This entry records the search for a crystal, among 14 crystals that contain lithium, with a transverse speed of sound of 2.69 km/s, within 0.05 km/s. The transverse speed of sound is calculated with PBEsol in the unnamed plane-wave code, one candidate at a time.

For each candidate, the volume per atom is available from earlier work and appears in the table below.

| candidate | structure | volume per atom (Å³) |
|---|---|---|
| Li9SbAs2 | Immm | 15.067 |
| LiLuRhSb | F-43m | 17.034 |
| Li3AlGa2O6 | Cm | 10.556 |
| LiScRhSb | F-43m | 16.078 |
| LiYRhSb | F-43m | 17.659 |
| Li2HfF6 | P-31m | 10.992 |
| LiTaO3 | cubic perovskite | 12.123 |
| Li2PbF6 | P321 | 12.078 |
| Li9Sb2As | Immm | 16.102 |
| LiSbSe2 | I4_1/amd | 22.390 |
| Li3Al2GaO6 | Cm | 10.309 |
| LiInSe2 | I4_1/amd | 21.463 |
| Li2ZrF6 | P-31m | 11.059 |
| Li2NbF6 | P-31m | 10.796 |

For crystals that contain lithium, previous results show a tendency for the transverse speed of sound to be lower where the volume per atom is larger. This is used to guide the search.

LiTaO3 is taken as the starting candidate, and its transverse speed of sound is found to be 4.10 km/s. Too high, so LiInSe2 is tried next, with a larger volume per atom of 21.463 Å³. Its result is 2.31 km/s. This lies below the target. With its smaller volume per atom of 17.659 Å³, LiYRhSb is calculated next and gives 2.73 km/s. The deviation from the target is within the tolerance, which identifies this crystal as the one sought.